Screening crystals that contain rhodium for a chosen value of the elastic constant C13

Among 13 crystals that contain rhodium, the aim is to find one with an elastic constant C13 of 165 GPa, within 4 GPa, calculating one candidate at a time with PET-OMAD-S in UPET.

Values of the volume per atom, known from earlier calculations, are collected below for all candidates.

| candidate | volume per atom (Å³) |
|---|---|
| Pt6RhIr (P-6m2) | 14.747 |
| CaRh2Si2 (I4/mmm) | 16.305 |
| Al2PtRh (P4/mmm) | 13.701 |
| Ag6RhIr (P-6m2) | 15.860 |
| AlRh2Mo (P4/mmm) | 13.691 |
| TaCo2Rh (P4/mmm) | 12.497 |
| SrRh2P2 (I4/mmm) | 17.907 |
| RhSn (NiAs type) | 18.692 |
| Al4CuRh (I422) | 14.852 |
| CaRh2P2 (I4/mmm) | 15.259 |
| NbRh (P4/mmm) | 15.308 |
| Al3NiPtRh (P4mm) | 13.062 |
| Al2RhIr (P4/mmm) | 13.232 |

Within crystals that contain rhodium, earlier results show that the elastic constant C13 is mostly lower where the volume per atom is larger. This tendency guides the selection. Starting with Al2RhIr, the calculation gives 150 GPa. Since the value is too low, a crystal with a smaller volume per atom is chosen next. This is TaCo2Rh, with 12.497 Å³, and it gives 165 GPa. Since the result is close enough to the target of 165 GPa, this is the crystal sought, found after two runs.